This search determines the share of N replaced by C that brings the lattice parameter a of Zr3HfN4 (Cmmm) to 6.521 Å (tolerance 0.007 Å). Each run is an optB88-vdW calculation in CP2K. Runs are available only at 0, 25, 50, 75 and 100 %.

A first calculation at 100 % yields 6.623 Å. The starting run, at the edge of the range, returned a value above the target. This leaves settings on a single side. The run with 75 % follows and yields 6.591 Å. A straight line through the last two runs reaches the target at about 20 %. The nearest available setting, 25 %, gives 6.525 Å. The search is complete after three runs, since this value is within the tolerance.